### Searching among crystals that contain phosphorus for a given Young's modulus

Which of 11 crystals that contain phosphorus has a Young's modulus of 78.4 GPa, within 9.0 GPa? The Young's modulus is calculated with PET-OMat-S in UPET, one candidate at a time.

The formation energy of each candidate is known from earlier calculations and is listed below.

```
candidate          formation energy (eV/atom)
Sr6SbPN2 (P4/mmm)                     -0.8720
Mo6As5P (P-62m)                       -0.2922
Ga4In3P7 (R3m)                        -0.3069
Al3In2P5 (R3m)                        -0.4432
GaIn4As3P2 (Imm2)                     -0.2491
Al5As3P2 (Cm)                         -0.5351
TaNbP2 (Fmm2)                         -0.9556
Ga5InP6 (P3m1)                        -0.3712
Ag2PSe (R-3m)                          0.2094
Ta3NbAsP3 (Cm)                        -0.8378
K4SnP2 (R-3m)                         -0.1711
```

Among crystals that contain phosphorus, a higher formation energy has mostly gone with a lower Young's modulus in earlier results. The choice of candidates follows this. The first candidate is Ag2PSe. Its Young's modulus comes out as 49.2 GPa. A value below the target calls for a lower formation energy. The choice is K4SnP2, whose formation energy is -0.1711 eV/atom, and its result is 18.6 GPa. The result for K4SnP2 moved away from the target, against the rule of thumb. The formation energy is evidently not all that counts. The search continues. Since the value is too low, the search moves to a lower formation energy. Ga5InP6, with -0.3712 eV/atom, gives 110.5 GPa. A linear estimate places the target at a formation energy of about -0.3013 eV/atom. Among those not yet calculated, Ga4In3P7 comes closest with -0.3069 eV/atom. It yields 96.1 GPa. This is too high, so a crystal with a higher formation energy is next: GaIn4As3P2, with -0.2491 eV/atom. It gives 76.2 GPa. GaIn4As3P2 meets the target with 76.2 GPa.